Calculations with MACE-MPA-0 in MACE were used to locate the strain along [0001] under uniaxial stress at which the density of SiC (P3m1) came to 3.04 g/cm³, within 0.01 g/cm³. Only the settings 0, +1.5, +3 and +4.5 % were available for the calculations.

The search began at +1.5 %, which gave 3.11 g/cm³. The result was too high, so the next setting was taken on the side indicated by the relation that stretching a crystal usually lowers its density. +4.5 % was then calculated, giving 3.04 g/cm³. The result was accordingly accepted as matching the target of 3.04 g/cm³, and the search was stopped.